The aim of this part of the work was to locate the pressure for which the lattice parameter a of Os (hcp) equals 2.722 Å within a tolerance of 0.001 Å. The calculations were carried out with PBEsol in VASP 6.6.1. Since runs are possible only at 0, 1.5, 3 and 6 GPa, the answer is restricted to these values.

Starting at 0 GPa, we obtain 2.729 Å.

It is known that pressure usually shortens the lattice parameters. As the current result was too high, this pointed to 3 GPa as the next setting, and the run there gave 2.723 Å.

This value lies within the tolerance, so the search was complete after two runs.